To find which of 12 films that contain phosphorus came to an electron affinity of 3.202 eV, within 0.070 eV, candidates were calculated singly in VASP 6.6.1 with revTPSS. The calculations used structures previously relaxed with PBEsol. The band gap of each candidate, known from earlier calculations, was as follows.

| candidate | crystal structure | film | band gap (eV) |
|---|---|---|---|
| GaIn2As2P(010) | Cm | 4.2 Å | 1.7 |
| Al2AsP(11-20) | R3m | 5.9 Å | 0.3 |
| Na4HgP2(11-20) | R-3m | 12.4 Å | 0.8 |
| Ga5As2P3(11-20) | R3m | 5.9 Å | 0.3 |
| Al2InAsP2(11-20) | P3m1 | 8.0 Å | 1.2 |
| Cd2PI(11-20) | P3m1 | 4.3 Å | 2.5 |
| In3Sb2P(010) | Imm2 | 20.1 Å | 0.3 |
| Zn3SbP5(001) | – | 14 Å, Sb at the surface | 1.3 |
| Al2InAs2P(100) | I-4m2 | 10.1 Å | 0.6 |
| Ga2InAsP2(010) | Imm2 | 8.0 Å | 0.8 |
| GaIn4As4P(100) | I-4m2 | 8.4 Å | 1.0 |
| In3AsP2(11-20) | P3m1 | 8.4 Å | 1.3 |

Earlier results for films that contain phosphorus showed that those with a larger band gap mostly had a smaller electron affinity, and this guided the choice of candidates. The calculation for Al2InAs2P(100), the starting candidate, gave 4.535 eV. The result was too high, so a crystal with a larger band gap was taken next: GaIn2As2P(010), whose band gap is 1.7 eV. It gave 3.540 eV. To bring the value down, Cd2PI(11-20) was calculated next, its band gap being 2.5 eV and thus larger. The result was 3.192 eV. This crystal matched the target of 3.202 eV, and the search was ended after three runs.